For IrRu (WC type), we search for the biaxial strain in the (0001) plane that gives a Fermi velocity of 5.448 ×10⁵ m/s within 0.020 ×10⁵ m/s. The runs use PBE in SIESTA. Calculations are available only at -3.6, -2.4, -1.2 and 0 %.

The search begins at 0 %, with a result of 5.075 ×10⁵ m/s. The search began at an end of the available settings. That result falls short of the target. The next candidate is −2.4 %, on the only side left. It yields 5.279 ×10⁵ m/s. A linear estimate from the last two runs gives about −4.4 %. We run at −3.6 %, the closest setting, and obtain 5.448 ×10⁵ m/s. The result lies within the tolerance. The search ends after three runs.